rev-vdW-DF2 calculations in CP2K are run one candidate at a time to find which of 12 crystals that contain phosphorus has a band gap of 0.32 eV, within 0.06 eV. The crystal structures had been relaxed with PBEsol before these calculations. Below, the known mean atomic mass is given for each candidate.

| candidate | mean atomic mass (u) |
|---|---|
| GaAlP2 (Pmc2_1) | 40 |
| YP (rock salt) | 60 |
| Ga2InB2P5 (I-4m2) | 43 |
| Al2GaAs2P (P3m1) | 51 |
| Ga2AsP (F-43m) | 61 |
| K2Mg2SbP (Imma) | 47 |
| In5As4P (I-4) | 90 |
| Al2GaAs2P (Imm2) | 51 |
| GaAlP2 (R3m) | 40 |
| Al2GaInP4 (Pm) | 45 |
| AlInP2 (R3m) | 51 |
| AlGa3SbAs2P (Cm) | 67 |

Guiding the choice here is a trend from earlier results for crystals that contain phosphorus, in which a higher mean atomic mass mostly comes with a smaller band gap.

The first candidate is K2Mg2SbP, with a band gap of 1.34 eV.

AlGa3SbAs2P follows, as its mean atomic mass of 67 u is higher and the last result was too high. The result is 0.35 eV.

That value lies within the tolerance, and the search among crystals ends here after two runs.